The question was at which biaxial strain in the (001) plane the density of CdAs (Pbca) comes to 6.564 g/cm³, within 0.008 g/cm³. I answered it by calculations with PET-OMAD-S in UPET 0.3.1. Please keep in mind that the runs are restricted to -0.8, 0, +0.8 and +1.6 %.

The calculation at 0 %, the first of the series, gave 6.673 g/cm³. With the result too high, I relied on the fact that stretching a crystal usually lowers its density. That points towards +0.8 %, which gave 6.623 g/cm³. The last two runs, joined by a straight line, suggest about +1.74 %. At +1.6 %, the nearest setting available, the result was 6.569 g/cm³. As this is within the tolerance, no further runs were needed. The search took three runs in total.